Finding the biaxial strain in the (0001) plane that gives AlGa4As3P2 (R3m) a chosen minimum direct gap

For AlGa4As3P2 (R3m), we look for the biaxial strain in the (0001) plane that gives a minimum direct gap of 0.828 eV, accepting a deviation of 0.009 eV. The runs are done with CP2K 2026.2 at the PBEsol level. The crystal structures had been relaxed with LDA before these calculations. Each run must use one of the settings -1, -0.5, 0, +0.5 and +1 %. Other settings are not available.

We start at +0.5 % and obtain 0.870 eV. This is too high, and one point alone does not tell us which way to move. The second run, at -0.5 %, gives 0.956 eV. A straight line through the last two runs reaches the target at about +0.99 %. The nearest available setting is +1 %, which gives 0.822 eV. This lies within the tolerance around the target of 0.828 eV, so the search ends after three runs.